### The hunt through crystals of space group P4/mmm that contain oxygen for a given density of states near the Fermi level

The search covers 9 crystals of space group P4/mmm that contain oxygen, looking for one with a density of states near the Fermi level of 0.268 states/eV per atom, within 0.005 states/eV per atom. Each candidate is calculated separately with PBE in GPAW. Before these calculations, the crystal structures were relaxed with LDA. The mean atomic mass of every candidate is already known and listed below.

| candidate | mean atomic mass (u) |
|---|---|
| NbSnPb2O6 | 72.2 |
| Sr2HfNbO6 | 54.3 |
| CaNbSO2 | 39.4 |
| La2TiRuO6 | 52.3 |
| SrNbSO2 | 48.9 |
| SrNbTeO2 | 68.0 |
| Sr2TiNbO6 | 41.2 |
| HfTaPb2O6 | 87.0 |
| BaNbSO2 | 58.9 |

A pattern from earlier results for crystals of space group P4/mmm that contain oxygen helps here: those whose mean atomic mass is higher mostly have a density of states near the Fermi level that is higher.

For HfTaPb2O6, the first candidate, the result is 0.357 states/eV per atom.

The value is above the target, so the next choice is SrNbTeO2, with a lower mean atomic mass of 68.0 u, and it gives 0.405 states/eV per atom.

With SrNbTeO2, the result drifts away from the target instead of toward it, so factors besides mean atomic mass play a part. The search moves on. Since the result is too high, the search turns to CaNbSO2, whose mean atomic mass is lower at 39.4 u. Its result is 0.270 states/eV per atom.

The value lies within the tolerance, which makes this crystal the answer to the search.